For NiRu3Si4 (Pm) we are looking for the biaxial strain in the (100) plane that gives a volume per atom of 12.425 Å³, with a tolerance of 0.030 Å³. The calculations use PBEsol in VASP. Keep in mind that runs are possible only at -3.6, -2.4, -1.2 and 0 %, and at no other setting.

Starting at -2.4 %, we get 12.608 Å³. The result is too high. It helps to recall that stretching a crystal usually gives it more volume. Following that, we try -3.6 %, which gives 12.446 Å³. Close enough, so no further runs are needed.